This entry seeks the strain along [11-20] under uniaxial stress at which GaP (wurtzite) has a volume per atom of 21.010 Å³. A deviation of 0.020 Å³ is accepted. The runs use PBE in the unnamed plane-wave code. The permitted settings are -1.2, 0, +1.2 and +2.4 %. Runs at other settings are not possible.

A first calculation at 0 % yields 20.862 Å³. The value so far is too low. It is known that stretching a crystal usually gives it more volume. The next setting is chosen on the side this points to. That setting is +1.2 %. It gives 21.008 Å³. The result matches the target of 21.010 Å³ within the tolerance. The search stops after two runs.